Which of 10 crystals of space group C2 that contain oxygen has a band gap of 5.5 eV, within 0.1 eV? We answer this by calculating one candidate at a time with revPBE in Quantum ESPRESSO 7.5. Before these calculations, all structures were relaxed with PBEsol. We already know the mean atomic mass of all candidates, as listed here.

| candidate | mean atomic mass (u) |
|---|---|
| NaLiAl2Si4O12 | 19.4 |
| TiSi2O6 | 22.2 |
| Ti2SiO6 | 24.4 |
| CsRb3O4 | 56.7 |
| Li4YTaO6 | 32.8 |
| Cs3RbO4 | 68.5 |
| Si3GeO8 | 23.7 |
| Li2TaNbO6 | 38.4 |
| NaLiTaNbO6 | 40.0 |
| YInSi2O7 | 33.8 |

Earlier results for crystals of space group C2 that contain oxygen show that those with a higher mean atomic mass mostly have a smaller band gap. This guides the choice of the next candidate. The first candidate is YInSi2O7. Its band gap comes out as 3.9 eV. Too low. The next candidate should have a lower mean atomic mass, so we take NaLiAl2Si4O12, whose mean atomic mass is 19.4 u. Result: 5.7 eV. Linear estimate from the last two points: a mean atomic mass of about 21.0 u. The closest remaining candidate is TiSi2O6, at 22.2 u, and it yields 4.3 eV. At this point the protocol stops. The rule we followed, together with the results collected so far, places the mean atomic mass of the wanted crystal between 19.4 u and 22.2 u. No candidate that remains untried has a mean atomic mass in that interval. The nearest value we obtained was 5.7 eV, for NaLiAl2Si4O12.